Among 9 crystals of space group P-3m1, a crystal with a formation energy of -0.53 eV/atom, within 0.04 eV/atom, is sought. Calculations with PBE+D3(BJ) in VASP are carried out for one candidate after another.

Values of the volume per atom from earlier calculations are given below for all candidates.

```
candidate  volume per atom (Å³)
CdCl2                     25.15
Pt2Se3S                   19.10
Pt2SnSe6                  21.64
Cd2Sb2Te5                 29.58
Bi2S                      28.44
WTeSe                     21.98
Zn2In2S5                  19.35
W2TeSe3                   20.90
CaH2O2                    10.61
```

The choice was guided by earlier results for crystals of space group P-3m1, in which the formation energy is mostly higher where the volume per atom is larger.

For the first candidate, CdCl2, a value of -1.18 eV/atom is found. With the result too low, Cd2Sb2Te5 is taken next, as its volume per atom of 29.58 Å³ is larger. It gives -0.20 eV/atom. The straight line through the two latest results indicates a volume per atom of about 28.09 Å³. Among those left, Bi2S, at 28.44 Å³, is nearest. It yields -0.21 eV/atom. The search was stopped after three runs. A volume per atom between 25.15 Å³ and 28.44 Å³ is expected for the wanted crystal, as inferred from the results collected and from the rule followed in the search. None of the candidates left untried lies in that interval. Of the crystals computed, Bi2S came closest, with -0.21 eV/atom.